Target: a band gap of 6.077 eV for Al2O3 (R-3c), within 0.050 eV. Calculations with LDA in GPAW 26.7.0 search over biaxial strain in the (0001) plane. Structures were relaxed beforehand with PBE. Runs can be made at -2, -1, 0, +1 and +2 % and at no other settings.

The first run, at 0 %, gives 5.877 eV. That is too low, and one run does not show which way to go. A second run at +2 % gives 5.277 eV.

On a straight line through the last two points, the target lies at about -0.7 %. A run at the nearest setting, -1 %, gives 6.072 eV. That is close enough to 6.077 eV, within tolerance, so no further run is made.